Which of the films that contain hafnium had the wanted ionisation energy

Among 14 films that contain hafnium, one was sought with an ionisation energy of 8.1 eV, within 0.2 eV. The HSE06@PBE calculations, run in GPAW 26.7.0, took one candidate at a time. The structures used here had first been relaxed with PBE.

Earlier calculations had already given the band gap of each candidate, as listed below.

| candidate | crystal structure | film | band gap (eV) |
|---|---|---|---|
| Zr2HfO6(010) | – | 8 Å, Hf at the surface | 3.49 |
| Ba2HfO4(001) | I4/mmm | 20.3 Å | 4.00 |
| HfSnO4(100) | P-42_1m | 9.7 Å | 4.00 |
| HfSiO4(001) | I4_1/a | 10.5 Å | 6.55 |
| Sr2ZrHfO6(001) | P2_1/c | 5.9 Å | 4.65 |
| HfPbS3(010) | Pnma | 3.8 Å | 3.42 |
| Y2HfO5(001) | Cmcm | 5.4 Å | 3.99 |
| HfSn3O8(010) | Cmmm | 10.3 Å | 2.79 |
| Li2HfF6(11-20) | P-31m | 5.0 Å | 9.20 |
| ZrHfO4(001) | P2_1 | 15.8 Å | 4.45 |
| Hf2S3O(001) | P2_1 | 6.6 Å | 2.67 |
| CaHfO2F2(11-20) | R3m | 3.7 Å | 5.72 |
| Hf2Ge3O10(001) | – | 7 Å, Hf at the surface | 3.02 |
| HfSiC2(11-20) | R3m | 9.9 Å | 1.50 |

For films that contain hafnium, earlier results suggested that a larger band gap usually meant a higher ionisation energy, so the search followed that lead.

The calculation for Hf2Ge3O10(001), the first candidate, gave 5.1 eV. The value was too low, pointing to a larger band gap. The next candidate, CaHfO2F2(11-20) with 5.72 eV, gave 7.1 eV. A linear estimate from the last two results pointed to a band gap of roughly 7.07 eV. The closest candidate left was HfSiO4(001) (6.55 eV), which gave 8.8 eV. Here the trail went cold. The wanted crystal, going by the results and the rule that had shaped the search, needed a band gap between 5.72 eV and 6.55 eV. Every candidate still waiting to be tried fell outside those bounds. Of all the crystals computed, HfSiO4(001)'s value of 8.8 eV had been the closest.